## Finding a target volume per atom among crystals that contain silicon

Which of 12 crystals that contain silicon has a volume per atom of 20.9 Å³, within 0.6 Å³? To find out, the volume per atom is calculated with r2SCAN in the unnamed plane-wave code for one candidate at a time. Before the search begins, the mean atomic mass is known for all candidates. The values are listed below.

```
candidate	structure	mean atomic mass (u)
TiTaSi4	P2/c	56.9
SrSiO3	cubic perovskite	32.7
ZrSiC2	P-4m2	35.8
SiGe2Pb3	P3m1	132.5
SiPbO4	F-43m	49.9
TiSi	Pnma	38.0
NbSiC2	R3m	36.3
SiSn	P6_3mc	73.4
ZnSiSbAs	I2_12_12_1	72.5
Sc2Si	P-62m	39.3
Ti3NbSi2Ge2	Pmmm	54.7
Ti3NbSi4	Pmm2	43.6
```

Earlier results for crystals that contain silicon show that those with a higher mean atomic mass mostly have a larger volume per atom. We use this to guide the choice among the candidates.

The first candidate is TiTaSi4. Its volume per atom is 14.2 Å³. Since the value is too low, we choose SiSn, which has a higher mean atomic mass of 73.4 u. The calculation yields 27.2 Å³. Drawing a straight line through the last two results, we expect the target near a mean atomic mass of 65.4 u. The closest remaining candidate is ZnSiSbAs (72.5 u), which yields 24.4 Å³. The search ends here without a match. Taken together, the results so far and the rule that guided the search place the wanted crystal at a mean atomic mass between 56.9 u and 72.5 u. However, none of the candidates still untried falls in that interval. The nearest result came from ZnSiSbAs, with 24.4 Å³.